Share of Nb replaced by Ta required for a given lattice parameter a in NbC (rock salt)

The aim is the share of Nb replaced by Ta giving NbC (rock salt) a lattice parameter a of 4.4873 Å, within 0.0020 Å, found by r2SCAN calculations in VASP 6.6.1. Results are available solely for 0, 25, 50, 75 and 100 %.

A first calculation at 25 % yields 4.4979 Å.

This is too high, and the direction is not yet known, so a second run is made at 75 %, giving 4.4780 Å.

A straight line through the last two runs reaches the target at about 52 %, and the nearest available setting, 50 %, gives 4.4879 Å.

As this lies within the tolerance, no further runs are needed. The search took three runs.